# Looking for a target band gap among crystals of three elements

Take 10 crystals of three elements. We're looking for a band gap of 1.920 eV, to within 0.100 eV. We compute one candidate at a time, with r2SCAN+rVV10 in VASP 6.6.1. Before these runs, the structures had already been relaxed, using PBE. The table lists the mean atomic mass for each candidate. We have those numbers already.

```
candidate  structure  mean atomic mass (u)
YSc4N5          Immm                 33.88
ZrSiTe        P4/nmm                 82.30
YGaN2          P-4m2                 46.66
Y3SbC          Pm-3m                 80.10
Ca6AlAu         C2/m                 58.05
Si3GeO8         C2/m                 23.74
YScO3       P6_3/mmc                 36.37
Mn2TeSe         P3m1                 79.11
Hf4C3N         Pm-3m                 95.50
CaOsO3        I4/mcm                 55.66
```

In crystals of three elements, earlier results link the two the other way round. A higher mean atomic mass mostly means a smaller band gap. We let that steer the choice.

Start with Y3SbC. It comes out at 0.000 eV.

Too low. So next we want a lower mean atomic mass. That's CaOsO3, at 55.66 u. It gives 0.000 eV.

That's below the target. We go for a lower mean atomic mass: Si3GeO8, with 23.74 u. Result: 4.314 eV.

Put a straight line through the last two results. It puts the target at a mean atomic mass of about 41.45 u. Of those left, YScO3 comes closest, at 36.37 u. It gives 3.722 eV.

That's above the target. We go for a higher mean atomic mass: YGaN2, with 46.66 u. Result: 0.727 eV.

So the search ends without a match. From what we have seen, and from the rule we used, the right crystal would have its mean atomic mass between 36.37 u and 46.66 u. No remaining candidate has that. The closest was YGaN2, with 0.727 eV.